Which of these 15 crystals that contain zirconium has a band gap of 4.240 eV? We accept anything within 0.200 eV and check candidates one by one with r2SCAN calculations in VASP 6.6.1. We took the structures as relaxed with PBEsol and did not relax them again.

The table below gives the mean atomic mass of each candidate, which we know in advance.

```
candidate      structure  mean atomic mass (u)
ZrTiSe4            I-4m2                 75.83
ZrHf4O10            C2/m                 64.34
Zr3Hf4N7            R-3m                 77.55
ZrCu4Pd3           Im-3m                 83.08
Zr2Nb3N5          I4/mmm                 53.12
ZrTaC2            P4/nmm                 74.05
ZrSiO4              R-3m                 30.55
K2ZrF6              C2/c                 31.49
Sr4ZrHf2SnO12       P2/m                 55.47
ZrHfSe4               Pc                 97.60
BaZr2SnO6         P4/mmm                 53.45
Zr5WN6              C2/m                 60.33
SrZrO3              Imma                 45.37
Zr4Ge3Sn            P3m1                 87.69
ZrHfO4              Pmmn                 55.62
```

Earlier results give a useful rule for crystals that contain zirconium: where the mean atomic mass is higher, the band gap is mostly smaller. We let this guide the choice.

We begin with ZrHfSe4. The calculation gives 0.615 eV. With the value below the target, ZrTaC2 is tried next for its lower mean atomic mass of 74.05 u. The result is 0.000 eV. ZrTaC2 doesn't follow the rule of thumb, since its result lies further from the target. So there is more to it than the mean atomic mass. With the value below the target, SrZrO3 is tried next for its lower mean atomic mass of 45.37 u. The result is 4.165 eV. That matches the target of 4.240 eV, and we can stop after three runs.